Among 10 crystals of space group Cmmm that contain tungsten, one with a bulk modulus of 283.6 GPa, within 4.0 GPa, was to be found. Candidates were calculated one at a time with PBEsol in GPAW 26.7.0.

The formation energy of each candidate is known from earlier calculations and is listed below.

```
candidate,formation energy (eV/atom)
TaWSi2Ge2,-0.303
NbW3,-0.049
W4C3,0.011
W2Si3Ge,-0.322
WMoSi2Ge2,-0.308
NbWMo2,-0.063
WMo,0.000
NbWSi2Ge2,-0.351
WMoSi4,-0.520
TaW3,-0.059
```

Earlier results for crystals of space group Cmmm that contain tungsten show that those with a higher formation energy mostly have a higher bulk modulus, and this was used to guide the choice of candidates. A value of 195.9 GPa was obtained for TaWSi2Ge2, the first candidate. Too low, so the search moved to a higher formation energy, choosing NbW3 at −0.049 eV/atom. It gave 284.6 GPa. This lies within the tolerance, and the search was stopped after two runs, with this crystal as the result.